### Screening crystals that contain caesium for a target minimum direct gap

Which of 8 crystals that contain caesium has a minimum direct gap within 0.050 eV of 6.139 eV? Candidates are calculated one by one with PBE0@PBE in GPAW 26.7.0. The calculations use geometries relaxed earlier with PBE.

Known values of mean atomic mass for all candidates are listed here.

```
candidate	mean atomic mass (u)
CsI (CsCl type)	129.91
Cs2LaAgCl6 (Fm-3m)	72.53
CsLiNb2O6 (R3m)	42.17
CsSnPbI5 (Fmmm)	136.66
CsCl (CsCl type)	84.18
Cs3BrCl2 (P-3m1)	91.59
CsBr (CsCl type)	106.41
Cs2BrCl (R-3m)	95.29
```

The candidates are crystals that contain caesium. For such crystals that contain caesium, earlier results link a higher mean atomic mass with a smaller minimum direct gap in most cases. The choice relies on this link.

The first candidate is Cs3BrCl2, with a minimum direct gap of 6.699 eV.

To bring the value down, CsBr is calculated next, with a higher mean atomic mass of 106.41 u. It yields 6.167 eV.

This is within the tolerance. The search ends after two runs with this crystal.